Calculations with Stillinger-Weber, done in LAMMPS, are used to find the biaxial strain in the (0001) plane at which the density of ZnCdSeS (P3m1) comes to 5.143 g/cm³, within a tolerance of 0.010 g/cm³. For reference, the available settings are -1, 0, +1 and +2 %, and no others.

A first run is made at 0 %. The result is 5.081 g/cm³. The current value is too low. From physics, stretching a crystal usually lowers its density, so the search steps to -1 %. This gives 5.149 g/cm³. This falls within the tolerance, so the search is complete. Between the runs made, 5.143 g/cm³ is reached at about -0.91 %, according to an interpolation.